Find, among 9 crystals of space group Fm-3m, one with an elastic constant C12 of 24.3 GPa within 0.7 GPa. Each candidate is calculated in turn with PBE in VASP. From earlier calculations, the candidates have the following values of volume per atom.

\begin{tabular}{lr}
\hline
candidate & volume per atom (Å³) \\
\hline
Sr6BiAsN2 & 28.0 \\
Rb2TeBr6 & 37.9 \\
ZrTaF6 & 18.2 \\
Ag3Mo & 17.3 \\
Li3As & 14.4 \\
Cs2NiF6 & 20.8 \\
Sr6BiSbN2 & 28.7 \\
Li3Zn & 16.4 \\
Rb2NaCrF6 & 15.7 \\
\hline
\end{tabular}

Earlier results for crystals of space group Fm-3m show that a larger volume per atom mostly goes with a lower elastic constant C12. This guides the choice.

The first candidate is Li3As, with an elastic constant C12 of 29.9 GPa. The result is above the target, so we move to a larger volume per atom and take Rb2NaCrF6, at 15.7 Å³. Result: 24.5 GPa. This crystal meets the tolerance and ends the search.